What biaxial strain in the (001) plane gives Mo4Se3S5 (Pm) the band gap we want?

At which biaxial strain in the (001) plane does the band gap of Mo4Se3S5 (Pm) reach 0.73 eV, give or take 0.01 eV? Calculations with PBE+D3(BJ) in GPAW can answer that. Runs are possible at -2.4, -1.6, -0.8 and 0 %, and at no other settings.

To begin with, a run at -2.4 % gives 0.81 eV. The opening run sat at one end of the range of settings, and its value was too high. With only one direction left to explore, we move to -1.6 %, which produces 0.77 eV. A straight line through the last two runs reaches the target at about -0.80 %. The nearest available setting is -0.8 %, which gives 0.75 eV. The last two runs, joined by a straight line, reach the target at roughly 0.00 %. So the next run is at 0 %, the nearest setting available, giving 0.72 eV. That is close enough, and the search ends.